Density of Zn2SeS (P-4m2) as a function of biaxial strain in the (001) plane

This record follows a search for the biaxial strain in the (001) plane that brings the density of Zn2SeS (P-4m2) to 4.93 g/cm³, within 0.01 g/cm³. All runs used PBEsol in Quantum ESPRESSO. Calculations are available only at the following settings: -3, -2, -1 and 0 %.

We start at 0 %, which gives 4.85 g/cm³.

Given that the value is too low and that stretching a crystal usually lowers its density, the appropriate next setting is −2 %. It yields 4.93 g/cm³. This is within the tolerance, so the search stops here.